**Finding the pressure that gives PbClF (P4/nmm) a chosen band gap**

At which pressure does the band gap of PbClF (P4/nmm) reach 5.556 eV, to within 0.010 eV? We answer this with GLLB-SC calculations in GPAW. Structure relaxation had been done separately, with PBEsol. The set of possible settings is limited to 0, 2, 4 and 6 GPa.

The search begins with a run at 0 GPa, which gives 5.826 eV. Since the first run already used a setting at the edge of the range and gave too high a value, only one direction is left. The run with 4 GPa gives 5.653 eV. A linear estimate from the last two runs puts the target near 6.2 GPa. We run at 6 GPa, the closest setting available, and get 5.556 eV. That is close enough to the target of 5.556 eV, and the search stops.